# Dependence of the Debye temperature of HgSe (wurtzite) on share of Se replaced by S

Target: Debye temperature of HgSe (wurtzite) equal to 183.0 K (tolerance 2.0 K). Varied: share of Se replaced by S. Method: Stillinger-Weber, LAMMPS 22 Jul 2025. Calculations are available only at 0, 25, 50, 75 and 100 %.

The first run, at 0 %, gives 166.0 K. 50 % is run second. The first run used an extreme setting and gave too low a value, which leaves only settings on one side. The value for 50 % is 182.7 K. That lies within the tolerance, so no further runs are made.